The aim is a minimum direct gap of 0.70 eV (tolerance 0.01 eV) for HfTiS4 (single layer), to be reached by adjusting the biaxial strain in its plane. All runs are carried out with GPAW at the PBE level. Only the settings 0, +1, +2 and +3 % can be used for runs.

The search is begun at 0 %, where 0.48 eV is found. The first run was made at an extreme of the available settings, and the value obtained was too low. Only the settings on one side therefore remain, and +2 % is taken next. It gives 0.64 eV. On a straight line through the last two results the target lies near +2.7 %. This is approximated by +3 %, which gives 0.70 eV. The target of 0.70 eV is thus reached within the tolerance, and the search ends here.

In the table below, each run is given in the order in which it was performed.

```
strain (%)  minimum direct gap (eV)
0                              0.48
2                              0.64
3                              0.70
```